### Looking through crystals that contain zinc for a crystal of the right volume per atom

The question is which of 12 crystals that contain zinc has a volume per atom of 12.73 Å³, within 0.50 Å³. The volume per atom is calculated for one candidate at a time with r2SCAN in the unnamed code.

As a guide, the mean atomic mass of all candidates is listed here.

\begin{tabular}{lr}
\hline
candidate & mean atomic mass (u) \\
\hline
Mg2ZnHgS4 (I-42m) & 55.35 \\
ZnMoO4 (P2/c) & 37.55 \\
Zn2Cd2SeS3 (R3m) & 66.34 \\
Zn2Sn2As3P (C2) & 77.99 \\
MgZnSiGeP4 (I-4) & 39.29 \\
Zn3HgTeS3 (Cm) & 77.56 \\
Zn2Cd4PdPt (Pmm2) & 110.24 \\
Zn2Ni6C (Fm-3m) & 54.99 \\
MgZn7O8 (P3m1) & 38.12 \\
Zn2CdHg3Te3S3 (Cm) & 110.33 \\
Mg3Zn2CdO6 (P31m) & 34.34 \\
NaZnAs (P4/nmm) & 54.43 \\
\hline
\end{tabular}

Earlier results show that, for crystals that contain zinc, those with a higher mean atomic mass mostly have a larger volume per atom. The choice of candidates follows this.

1. For the first calculation I took Mg2ZnHgS4. The result is 22.58 Å³.
2. That is too high, so the next candidate should have a lower mean atomic mass: Mg3Zn2CdO6, with 34.34 u. It gives 12.48 Å³.

So this is the one, and the search ends after two runs.